### How the share of Hg replaced by Mg can be chosen to give CdHg3Te3S (Pmm2) a set Poisson's ratio

Using PBE in VASP, we search for the share of Hg replaced by Mg at which the Poisson's ratio of CdHg3Te3S (Pmm2) equals 0.3423 to within 0.0004. The calculations, however, can be carried out only at 0, 33.3, 66.7 and 100 %, so any answer has to come from among these settings.

We begin at 33.3 %, where the calculation yields 0.3403. The value is below the target, but from one run alone we cannot tell in which direction to go. A second run at 66.7 % gives 0.3346.

The direction was wrong, so we move to the other side, to 0 %, and find 0.3422. The result therefore lies close enough to the target of 0.3423, and we stop after three runs.